**Searching among crystals of space group Pm-3m for a crystal with a given effective hole mass**

Here I look among 8 crystals of space group Pm-3m for one with an effective hole mass of 1.12 mₑ within 0.03 mₑ, calculating each candidate in turn with LAK in VASP.

Earlier calculations give the band gap of each candidate, as listed below.

| candidate | band gap (eV) |
|---|---|
| Mg4SeO3 | 4.24 |
| Al4PN3 | 1.36 |
| K4I3Cl | 4.62 |
| K4ICl3 | 5.05 |
| Sr3AsBr3 | 1.96 |
| Li4I3Br | 5.08 |
| Sr4SeS3 | 3.07 |
| Sr4Se3S | 2.93 |

I choose using a trend from earlier results for crystals of space group Pm-3m: where the band gap is larger, the effective hole mass is mostly larger as well. I start with K4ICl3, whose effective hole mass comes out as 1.33 mₑ. To bring the value down I need a smaller band gap, so I calculate Mg4SeO3 (4.24 eV) and find 0.73 mₑ. A linear estimate from the last two results gives a band gap of about 4.77 eV. The closest remaining candidate is K4I3Cl (4.62 eV), which yields 1.11 mₑ. This crystal meets the requirement, and the search ends.